At which pressure does the mean nearest-neighbour distance of HfW2Mo3N6 (P-3m1) reach 2.1612 Å? We allow a tolerance of 0.0007 Å and find the answer with PBEsol calculations in VASP 6.6.1. The settings available to us are limited to 0, 2, 4, 6 and 8 GPa, so the search has to stay within these values.

The search starts at 0 GPa, where the result is 2.1700 Å. The value so far is too high. We know that pressure usually brings the atoms closer together, so the next setting should lie on the side this points to. We try 4 GPa, which gives 2.1630 Å.

That step helped, but the target is still ahead. We continue in the same direction to 6 GPa, which gives 2.1596 Å. The search stops here with no match. A straight line between the results for 4 GPa and 6 GPa reaches 2.1612 Å at about 5.1 GPa, but those two neighbouring settings are the nearest we can use, and neither result is within the tolerance. The closer one is 6 GPa, at 2.1596 Å.